The pressure that brings the lattice parameter a of TaVS5 (P2/m) to 4.526 Å ± 0.006 Å is sought, using PBEsol in the unnamed plane-wave code. Only the following settings are available for runs: 0, 2, 4 and 6 GPa.

At 0 GPa, the result is 4.616 Å. The value is too high. Since pressure usually shortens the lattice parameters, the next run uses 2 GPa, which gives 4.565 Å. A straight-line estimate gives about 3.5 GPa. The nearest setting, 4 GPa, yields 4.530 Å. With this result inside the tolerance, the search ends. It took three runs.